The question is which of 14 crystals of four elements has an effective electron mass of 0.645 mₑ, to within 0.090 mₑ. The effective electron mass is calculated for one candidate at a time with PBE in Quantum ESPRESSO 7.5. These runs used structures relaxed previously with r2SCAN. The table below gives the minimum direct gap of every candidate, taken from earlier calculations.

| candidate | structure | minimum direct gap (eV) |
|---|---|---|
| Cs2KInI6 | Fm-3m | 1.3 |
| AlB2PN2 | P3m1 | 1.3 |
| Cs2InAgF6 | Fm-3m | 2.1 |
| ZrSiN2O | Cc | 3.4 |
| LaScTa2O8 | P2 | 4.1 |
| LaNbPb2O6 | Pmm2 | 2.1 |
| Zr2HfTiO8 | I-42m | 3.6 |
| SiGeN2O | Cc | 4.0 |
| Y2ScAlO6 | P4/mmm | 2.4 |
| La2ScAlO6 | I4/m | 3.6 |
| La2ScAlO6 | P4/mmm | 3.0 |
| ScAlBi2O6 | P4/mmm | 1.1 |
| GaB2PN2 | P3m1 | 0.8 |
| CsPbBr2Cl | P4/mmm | 1.7 |

As a guide: in earlier results for crystals of four elements, a larger minimum direct gap usually came with a larger effective electron mass.

The first candidate is ScAlBi2O6, and its effective electron mass comes out as 0.171 mₑ. Since that is too low, CsPbBr2Cl is run next for its larger minimum direct gap (1.7 eV). It gives 0.218 mₑ. Below target, hence a candidate with a larger minimum direct gap: Cs2InAgF6, with 2.1 eV, giving 0.436 mₑ. By a linear estimate the target sits at a minimum direct gap of about 2.5 eV, so the next candidate is Y2ScAlO6, with 2.4 eV, the nearest of those left. Result: 0.500 mₑ. Linear estimate from the last two results: a minimum direct gap of about 3.1 eV. The closest remaining candidate is La2ScAlO6 (P4/mmm), at 3.0 eV, which gives 0.594 mₑ. This is the crystal we were looking for, so the search stops here.